The question is at which biaxial strain in the (001) plane the mean nearest-neighbour distance of SiGe5N8 (I-4) reaches 1.8104 Å, within 0.0007 Å. I answered it with PET-OMAD-S calculations in UPET. You can't pick an arbitrary value here. Runs are possible only at -2, -1, 0, +1 and +2 %.

At +2 % the result is 1.8136 Å. At this point the result is too high. The physics helps here: stretching a crystal usually moves its atoms apart. So +1 % is the sensible next step, and it returns 1.8103 Å. That is within the tolerance, so the search stops here.